Selecting from films that contain molybdenum by density of states near the Fermi level

The aim is to find which of 13 films that contain molybdenum has a density of states near the Fermi level of 1.4 states/eV per atom, within 0.1 states/eV per atom. The density of states near the Fermi level is calculated for one candidate at a time with PBE in the unnamed code.

The table lists the mean nearest-neighbour distance of each candidate, taken from earlier calculations.

| candidate | crystal structure | film | mean nearest-neighbour distance (Å) |
|---|---|---|---|
| WMoN(110) | Imma | 6.0 Å | 2.0108 |
| MoN(10-10) | P6_3/mmc | 12.4 Å | 2.1330 |
| VNi4Mo(110) | C2/m | 9.8 Å | 2.4611 |
| WMoN2(100) | Imm2 | 7.2 Å | 2.1239 |
| W5Mo2(100) | Fmmm | 7.9 Å | 2.5883 |
| VMo3Si2Ge2(100) | – | 10 Å, V at the surface | 2.5042 |
| CoMo2S4(001) | C2/m | 16.1 Å | 2.2822 |
| Ru3Mo(0001) | P6_3/mmc | 8.6 Å | 2.5621 |
| MoC(11-20) | WC type | 7.3 Å | 2.1160 |
| RuW2Mo(001) | – | 9 Å, Ru at the surface | 2.6310 |
| IrMoO5(010) | Amm2 | 7.9 Å | 1.8738 |
| V2Ni5Mo3Si5(110) | – | 10 Å, V at the surface | 2.3693 |
| TiNbMo2(010) | Imm2 | 6.7 Å | 2.6608 |

Among films that contain molybdenum, a larger mean nearest-neighbour distance has mostly gone with a higher density of states near the Fermi level in earlier results. The choice of candidates follows this trend.

MoC(11-20) is calculated first and gives 0.5 states/eV per atom.

The result is too low, so the next candidate has a larger mean nearest-neighbour distance: TiNbMo2(010), at 2.6608 Å. It gives 1.4 states/eV per atom.

This crystal is the one that was looked for, and the search ends here.